Crystals of three elements selected by their minimum direct gap

We ask which of 13 crystals of three elements has a minimum direct gap of 3.9 eV, within 0.2 eV. The minimum direct gap is calculated with PBE in GPAW 26.7.0, one candidate at a time. All calculations start from crystal structures that were first relaxed with LDA. We start from the mean atomic mass of the candidates, which is known and listed here.

```
candidate  structure  mean atomic mass (u)
Li2TeO3           Cc                    32
CsPb2Br5      I4/mcm                   118
TaNbN2          Imm2                    75
Sc5InN6        P-3m1                    35
Zn8SeS7         P3m1                    52
Ge2SnO6         C222                    40
MgTiO3           R-3                    24
Na2BrCl         R-3m                    40
ScTaO4         P-4m2                    48
CaLi6Cl8       Fm-3m                    24
Sc2InN3       I4/mmm                    41
AlGa3Sb4          Cm                    90
ScAgO2          R-3m                    46
```

Among crystals of three elements, a higher mean atomic mass has mostly gone together with a smaller minimum direct gap in earlier results, and the search makes use of this. Starting with ScAgO2, we obtain a minimum direct gap of 2.6 eV. This is too low, so a crystal with a lower mean atomic mass is chosen next: MgTiO3, with a mean atomic mass of 24 u. It gives 3.8 eV. This crystal is therefore the one being looked for, and the search stops.